To find which of 13 crystals that contain lead has a volume per atom of 36.5 Å³ within 0.9 Å³, we run PBE calculations in Quantum ESPRESSO, one candidate at a time. Each candidate's mean atomic mass is known in advance, as the following table shows.

| candidate | mean atomic mass (u) |
|---|---|
| NbFePb2O6 (P4/mmm) | 65.91 |
| Fe3SnPb (R-3m) | 98.69 |
| ZnHgPbTe3 (P3m1) | 142.66 |
| GePb2 (I-4m2) | 162.34 |
| Cd3PbF8 (Pm-3m) | 58.03 |
| CoPb2TeO6 (Fm-3m) | 69.69 |
| CaHfTiPbO6 (P-42c) | 56.96 |
| Mg3Sn2PbSe6 (C2/m) | 82.61 |
| Pb5Te3SeS (I4mm) | 152.98 |
| Si2Pb (I-4m2) | 87.79 |
| PdPbO2 (Imma) | 86.40 |
| SrSnPb2 (P4/mmm) | 155.18 |
| SiGe2Pb (P3m1) | 95.14 |

Among crystals that contain lead, earlier results indicate that the mean atomic mass and the volume per atom tend to rise together. This is used to guide the choice.

Our first calculation, for PdPbO2, yields 15.8 Å³.

Too low, so a higher mean atomic mass is called for. The next choice is GePb2, at 162.34 u, and it yields 36.8 Å³.

It therefore matches the target of 36.5 Å³, and the search is complete.